The question for this entry: which of 14 crystals of four elements has a formation energy of -1.453 eV/atom, within 0.100 eV/atom? We calculate the formation energy with MACE-MPA-0 in MACE, one candidate at a time. For each candidate, the mean nearest-neighbour distance is known from earlier calculations and is given in the following table.

| candidate | mean nearest-neighbour distance (Å) |
|---|---|
| LaLu2AlO6 (I4/m) | 2.009 |
| K2LiLuCl6 (R-3m) | 2.736 |
| Zr2HfPb3O9 (Pm) | 2.119 |
| LiAgCO3 (Pm) | 1.554 |
| AlGaIn2Sb4 (P-42m) | 2.736 |
| HfCrCN (P4/mmm) | 2.166 |
| Ti5GeSnC5 (Cm) | 2.108 |
| LuYNb2O8 (P1) | 2.041 |
| Mg3Sn3Se2S4 (P2/c) | 2.682 |
| Sr2TaInO6 (P2_1/c) | 2.131 |
| SnSb2Te2S2 (I-4m2) | 2.870 |
| Mg5MnTe4Se2 (Cm) | 2.660 |
| Ba2SrTi3O9 (P4mm) | 2.089 |
| Sr2NbAlO6 (I4/m) | 2.095 |

Among crystals of four elements, a larger mean nearest-neighbour distance mostly goes with a higher formation energy, according to earlier results. This tells us where to look first.

1. First up is AlGaIn2Sb4, with a result of -0.137 eV/atom.
2. To bring the value down we choose a smaller mean nearest-neighbour distance: HfCrCN has 2.166 Å and gives -0.809 eV/atom.
3. The linear estimate says a mean nearest-neighbour distance of about 1.620 Å. We pick LiAgCO3, whose mean nearest-neighbour distance of 1.554 Å is the closest available, and obtain -1.411 eV/atom.

That meets the target of -1.453 eV/atom within the tolerance, and the search stops here.